# Formation energy of crystals with the wurtzite structure: locating a target value

Problem: which of 13 crystals with the wurtzite structure has a formation energy of -0.436 eV/atom, within 0.030 eV/atom? The formation energy is calculated with RPA@r2SCAN in VASP 6.6.1, one candidate at a time. The crystal structures had been relaxed with r2SCAN beforehand. The table below gives the known mean atomic mass of each candidate.

```
candidate  mean atomic mass (u)
GaN                          42
GaP                          50
GaAs                         72
AlP                          29
SiC                          20
AlAs                         51
InSb                        118
ZnSe                         72
InAs                         95
PtS                         114
GaSb                         96
AlSb                         74
PdTe                        117
```

In earlier results for crystals with the wurtzite structure, the mean atomic mass and the formation energy mostly rise together: a higher mean atomic mass, a higher formation energy. This trend guides the search among the candidates.

The first candidate is InSb. Its formation energy comes out at -0.162 eV/atom. To lower the result, InAs is taken next, with a lower mean atomic mass of 95 u. It gives -0.301 eV/atom. Since the value exceeds the target, we move to a lower mean atomic mass and take AlSb, whose mean atomic mass is 74 u. The result is -0.323 eV/atom. The last result is too high, so the next candidate has a lower mean atomic mass: AlAs, with 51 u. It gives -0.662 eV/atom. The value is below the target. The next candidate, GaAs, has a higher mean atomic mass of 72 u and yields -0.429 eV/atom. The tolerance is met, and the search ends with this crystal.